Question: at which thickness of a film with (100) faces does the band gap of TeO3 (Pnma) reach 0.66 eV, within 0.01 eV? Calculations with PBE in GPAW answer it. We can run at 5.3, 7.9, 10.6 and 13.2 Å only.

First run at 10.6 Å: 0.50 eV. This is below the target. With a single run the direction is unclear, so 5.3 Å is tried next: 0.68 eV.

The target lies between the results at 5.3 Å and 10.6 Å, so the next run is at 7.9 Å, between them: 0.66 eV. This is within tolerance of the target, so the search ends.